# Search among crystals that contain gadolinium for a target formation energy

We set out to find which of 11 crystals that contain gadolinium has a formation energy of -2.41 eV/atom, within 0.10 eV/atom, calculating the formation energy with MACE-MPA-0 in MACE for one candidate at a time. The mean nearest-neighbour distance of each candidate is known from earlier calculations and is listed in the table below.

| candidate | structure | mean nearest-neighbour distance (Å) |
|---|---|---|
| GdCo4Ni | Cmmm | 2.48 |
| LiGdSO | P4/nmm | 2.35 |
| Gd2Se2S | P-6m2 | 2.80 |
| EuGdO2 | R3m | 2.30 |
| LaGdCuO4 | Cmcm | 2.17 |
| GdCdHg | P6_3/mmc | 3.03 |
| Gd2In | P6_3/mmc | 3.22 |
| GdGa | CsCl type | 3.14 |
| SrGdCuO4 | I4mm | 2.10 |
| Gd2YSbC | P4/mmm | 2.66 |
| LaGd3O6 | P3m1 | 2.35 |

For crystals that contain gadolinium, previous results indicate that the formation energy tends to be higher where the mean nearest-neighbour distance is larger, and the choice of the next candidate followed this trend. Our starting point was GdCo4Ni, for which the calculation gave -0.12 eV/atom. That was higher than wanted, so the search continued with SrGdCuO4, which has a smaller mean nearest-neighbour distance at 2.10 Å. Its result was -2.34 eV/atom. With this result the sought crystal had been found, and no further candidates were examined.